### Biaxial strain in the (001) plane and the volume per atom of Ta2Nb2CN3 (I4/mmm)

Problem: determine the biaxial strain in the (001) plane that gives Ta2Nb2CN3 (I4/mmm) a volume per atom of 11.123 Å³ ± 0.040 Å³. Method: PET-OMAD-S, as run in UPET. Calculations are available only at the following settings: -1.5, 0, +1.5 and +3 %.

A first calculation at 0 % gives 10.635 Å³. So far the value is too low. It is known that stretching a crystal usually gives it more volume. The search therefore moves to +3 %, with the result 11.144 Å³. This meets the target of 11.123 Å³ within the tolerance. The search is complete. Interpolation between the calculated points puts exactly 11.123 Å³ near +2.88 %.